Finding the strain along [001] under uniaxial stress that gives Ir2RuW (Pmm2) a set density

VASP 6.6.1 calculations with PBE guide the search. The target is a density of 18.89 g/cm³ for Ir2RuW (Pmm2), within 0.02 g/cm³. We vary the strain along [001] under uniaxial stress. We can run the calculation only at -1, 0, +1 and +2 %.

We begin with 0 %. This gives 19.10 g/cm³. Physics points the way here: stretching a crystal usually lowers its density. With the value too high, we pick +1 %. The result is 18.99 g/cm³. The last two runs give a linear estimate of about +1.9 %. We choose +2 %, the closest setting, and find 18.89 g/cm³. We are within the tolerance now, and the search stops after three runs.

Each run from the steps above has one row in the table. The rows follow the order of the runs.

```
strain (%)	density (g/cm³)
0	19.10
1	18.99
2	18.89
```